We next determine the strain along [001] under uniaxial stress that gives LuVO4 (I4_1/amd) a minimum direct gap of 3.21 eV, within 0.01 eV, through a series of r2SCAN calculations in the unnamed code. Runs are available at 0, +1.5, +3 and +4.5 % and at no other settings.

Our first calculation was done at 0 %. It yields 3.32 eV.

Because the first run was already at a limit of the range and came out too high, the remaining choices all fall on one side. +1.5 % was next in line and produced 3.28 eV.

Following a straight line through the two most recent runs, we expect the target around +4.1 %. At +4.5 %, the nearest available setting, we obtain 3.21 eV.

That result lies within the tolerance, and no further runs were needed. The search took three runs in total.

The table below lists all of the runs described above, in the order in which they were carried out.

| strain (%) | minimum direct gap (eV) |
|---|---|
| 0 | 3.32 |
| 1.5 | 3.28 |
| 4.5 | 3.21 |